### Finding the biaxial strain in the (001) plane that gives Pb4TeSe2S (C2/m) a chosen density

The biaxial strain in the (001) plane is adjusted until the density of Pb4TeSe2S (C2/m) lies within 0.010 g/cm³ of 7.864 g/cm³. Each run uses r2SCAN as implemented in VASP. Runs could be carried out at -1.5, -0.75, 0, +0.75 and +1.5 % and at no other setting.

The initial setting is 0 %. It gives 7.931 g/cm³.

The value obtained so far was too high. It is known that stretching a crystal usually lowers its density. The next run therefore used +0.75 %, on the side this points to. It gave 7.859 g/cm³.

With this result, the target of 7.864 g/cm³ is met within the tolerance. The search is complete.

Interpolation between the calculated points gives about +0.698 % for exactly 7.864 g/cm³.